## Locating, among crystals that contain zinc, a crystal of given maximum zone-centre phonon frequency without LO shift

The question here is which of 11 crystals that contain zinc has a maximum zone-centre phonon frequency without LO shift of 326.45 cm⁻¹, to within 8.00 cm⁻¹. I calculated the maximum zone-centre phonon frequency without LO shift of the candidates one after another with PET-OMat-S, using UPET 0.3.1. For all candidates the mean atomic mass is available beforehand. I list it in the following table.

```
candidate     structure  mean atomic mass (u)
MnZnW              Ama2                   101
Zn2Cd2TeSeS2       Amm2                    78
Y2ZnSnS6          P-6m2                    55
ZnSbS              Pnma                    73
ZnPb2S3            Immm                    96
ZnTe          rock salt                    96
MgZn2Cd3S6         P3m1                    57
MgZn2Hg         Heusler                    89
ZnFeCuMo           P4mm                    70
Zn3Ag3Pb2          Pmm2                   117
MnZnSb2          P4/nmm                    91
```

Within crystals that contain zinc, earlier calculations show that the maximum zone-centre phonon frequency without LO shift mostly moves against the mean atomic mass, such that a higher mean atomic mass means a lower maximum zone-centre phonon frequency without LO shift. The search followed this trend. The first candidate was ZnPb2S3, for which I obtained a maximum zone-centre phonon frequency without LO shift of 231.86 cm⁻¹. This is too low, so I turned to a crystal with a lower mean atomic mass: Zn2Cd2TeSeS2, whose mean atomic mass is 78 u. It gave 253.29 cm⁻¹. With the result too low, I selected MgZn2Cd3S6, which has a lower mean atomic mass of 57 u. It yielded 368.58 cm⁻¹. A straight line through the last two results puts the target at a mean atomic mass of about 65 u. Of the remaining candidates, ZnFeCuMo comes closest, at 70 u, and it gave 253.39 cm⁻¹. The search did not yield a crystal with the target value of 326.45 cm⁻¹. From the trend in my results and the rule I followed, the mean atomic mass of such a crystal should lie between 57 u and 70 u, but no candidate that I have not yet computed falls there. The closest was MgZn2Cd3S6, with 368.58 cm⁻¹.